The aim was a film height of 3.04 Å for ZrSeS (single layer), with a tolerance of 0.01 Å, reached by varying the biaxial strain in its plane. All runs were done in GPAW at the r2SCAN level. Runs were available for -1.5, 0, +1.5 and +3 %, and only for these.

Starting at +3 %, the calculation returned 2.89 Å. Next came +1.5 %, which gave 2.94 Å. It was chosen because the first run, made at an extreme setting, had given a value that was too low, leaving settings on one side only.

A linear estimate from the last two runs put the target at about -1.5 %. The run was made at -1.5 %, the closest setting available, and gave 3.04 Å. The search ended here, since the result was within the tolerance.